The question addressed here is what pressure gives Zr2TiPb3O9 (Amm2) a lattice parameter b of 17.32 Å, allowing a deviation of 0.01 Å. It is answered by calculations with PET-MAD-S 1.6 in UPET. The available settings are limited to 0, 2, 4 and 6 GPa.

The first run, at 0 GPa, gives 17.39 Å.

The result up to this point is too high. Given that pressure usually shortens the lattice parameters, the setting 4 GPa is taken next, and it gives 17.25 Å.

According to a straight line through the last two values, the target should be met at roughly 2.0 GPa. The run at 2 GPa, the nearest setting available, gives 17.32 Å.

This result is close enough to the target, within the stated tolerance, and the search ends at this point.